The volume per atom of TaWMo2Se8 (Cm) should come to 19.28 Å³, within 0.02 Å³. The strain along [001] under uniaxial stress that achieves this is sought with GFN1-xTB in tblite 0.8.0. At 0, +0.75, +1.5 and +2.25 % a run is possible, and at no other setting.

Run one: 0 %, giving 19.07 Å³. Current value: too low. It is known that stretching a crystal usually gives it more volume. Accordingly, +0.75 % comes next and gives 19.18 Å³.

By a linear estimate, the target lies near +1.43 %. The next run uses the nearest setting, +1.5 %, and returns 19.28 Å³. This lies within the tolerance. Done in three runs.

Below, each run from the text above appears in sequence.

```
strain (%)  volume per atom (Å³)
0                          19.07
0.75                       19.18
1.5                        19.28
```